### Screening crystals that contain phosphorus for a chosen value of the volume per atom

Calculations with PBEsol in the unnamed plane-wave code are used, one candidate at a time, to find which of 13 crystals that contain phosphorus has a volume per atom of 19.403 Å³ to within 0.800 Å³. Listed below is the mean atomic mass of each candidate, which is already known.

```
candidate     structure  mean atomic mass (u)
Mg2Ge2Sb3P           C2                    74
MnCoB2P2             Pm                    33
SrCaZn4P4          C2/m                    51
CuPN2             I-42d                    31
Al2B4Sb2As3P         Cm                    50
GaIn5As2P4           P1                    76
In3Sb2P            Pmm2                   103
InPSe2S2             C2                    61
Nb4P4Se3S            C2                    64
Al2GaInP4          Pmm2                    45
Zr3Sn3P5N3          P-6                    59
BaSrPCl          P4/mmm                    73
LiCd2P2          I4/mmm                    59
```

For crystals that contain phosphorus, earlier results indicate that a higher mean atomic mass usually comes with a larger volume per atom. The search uses this as a guide. A first calculation for Zr3Sn3P5N3 yields 23.148 Å³. Next comes Al2B4Sb2As3P, chosen for its lower mean atomic mass of 50 u because the last result was too high, and it yields 17.677 Å³. From a straight line through the last two points, a mean atomic mass of about 53 u should meet the target. The nearest candidate left is SrCaZn4P4, at 51 u, giving 19.214 Å³. This crystal is therefore the one that was sought.